At what strain along [0001] under uniaxial stress does the isotopically pure lattice thermal conductivity at 300 K of SiC (wurtzite) reach 464.1 W/(m K), to within 9.0 W/(m K)? We answer this with calculations using PBEsol in VASP 6.6.1. We can carry out runs at -2.4, -1.2, 0, +1.2 and +2.4 % and at no other settings.

We begin at +1.2 % and obtain 506.9 W/(m K). Too high, then. One point says nothing about direction, so we add a run at +2.4 % and obtain 467.3 W/(m K). This meets the tolerance, and no further runs are needed.